## Finding the biaxial strain in the (11-20) plane that gives Mn3Ir (P6_3/mmc) a chosen density

The biaxial strain in the (11-20) plane is adjusted until the density of Mn3Ir (P6_3/mmc) lies within 0.020 g/cm³ of 13.304 g/cm³. Each run uses PET-OMAD-S as implemented in UPET. Only the settings -0.8, 0, +0.8 and +1.6 % are accessible in the calculations.

The initial setting is 0 %. It gives 13.177 g/cm³. The value obtained so far was too low. It is known that stretching a crystal usually lowers its density. The next run therefore used -0.8 %, on the side this points to. It gave 13.295 g/cm³. The result meets the target of 13.304 g/cm³ within the tolerance. No further run is needed, and the search ends after two runs.